The aim is to find which of 15 films with (110) faces has a minimum direct gap of 1.197 eV, within 0.100 eV, calculating one candidate at a time with PBEsol in the unnamed plane-wave code. Listed here is mean nearest-neighbour distance for the candidates, as found in earlier calculations.

```
candidate      crystal structure                    film  mean nearest-neighbour distance (Å)
MgZnO2(110)               P4/mmm                  12.7 Å                                 2.11
Mg2SbN3(110)              Cmc2_1                  10.2 Å                                 1.99
HgZnTe2(110)               I-42d                  11.1 Å                                 2.64
TiO2(110)               I4_1/amd                   9.3 Å                                 1.86
Y2Si2O7(110)                C2/m                  10.7 Å                                 1.74
YSc2N3(110)               I4/mmm                   4.6 Å                                 2.15
ZnMoO4(110)                 P2/c                   3.6 Å                                 1.78
Cd2TeS(110)                    –   9 Å, S at the surface                                 2.58
SrCaSbI(110)              P4/mmm                  13.2 Å                                 3.16
In2Ge2O7(110)               C2/m                   5.2 Å                                 1.83
MgPbSe2(110)                   –  9 Å, Mg at the surface                                 2.68
BeSnAs2(110)               I-42d                   4.0 Å                                 2.29
Ca2Ge3O8(110)               C2/m                  15.4 Å                                 1.90
MgO(110)               rock salt                  16.4 Å                                 2.07
CdGeAs2(110)                   –  8 Å, As at the surface                                 2.46
```

For films with (110) faces, earlier results indicate that minimum direct gap mostly falls where mean nearest-neighbour distance is larger. The search uses this to pick candidates.

A first calculation on MgO(110) yields 2.191 eV.

Too high. Next is CdGeAs2(110), whose mean nearest-neighbour distance of 2.46 Å is larger, with a result of 0.802 eV.

From the last two results, a straight line points to a mean nearest-neighbour distance of about 2.35 Å. Closest to that is BeSnAs2(110), with 2.29 Å, which gives 1.097 eV.

This crystal is the one that was looked for, and the search ends here.